Out of 10 crystals that contain zirconium, which one has an effective electron mass of 0.75 mₑ, within 0.02 mₑ? We calculate effective electron mass one candidate at a time with PBE in VASP.

The table below collects the band gap of the candidates, as found in earlier calculations.

| candidate | band gap (eV) |
|---|---|
| ZrHf2SnO8 (P-42m) | 3.821 |
| Sr3ZrSn2O9 (P-3m1) | 2.832 |
| ZrSi2SnO8 (Cm) | 3.454 |
| Sr2ZrHfO6 (P4/mcc) | 3.812 |
| Zr3GeO8 (P2/m) | 2.253 |
| ZrHf2SiSe8 (Cm) | 0.649 |
| Zr3N4 (Fd-3m) | 0.613 |
| BaSrZrSnO6 (Pmmm) | 3.149 |
| CaZrO3 (Pnma) | 3.994 |
| SrCaZr2O6 (I-42m) | 3.780 |

Looking at earlier results for crystals that contain zirconium, we see that a larger band gap usually comes with a larger effective electron mass. That tells us where to look.

1. We start with BaSrZrSnO6, and its effective electron mass comes out at 0.40 mₑ.
2. Too low. Next is CaZrO3, whose band gap is larger at 3.994 eV, and it gives 0.85 mₑ.
3. A linear estimate from the last two runs points to a band gap of around 3.806 eV. So next is Sr2ZrHfO6, at 3.812 eV, and the result is 0.68 mₑ.
4. Since the result is below the target, we pick ZrHf2SnO8 with its larger band gap of 3.821 eV. That gives 0.76 mₑ.

So the search stops here: this crystal is the one, found after four runs.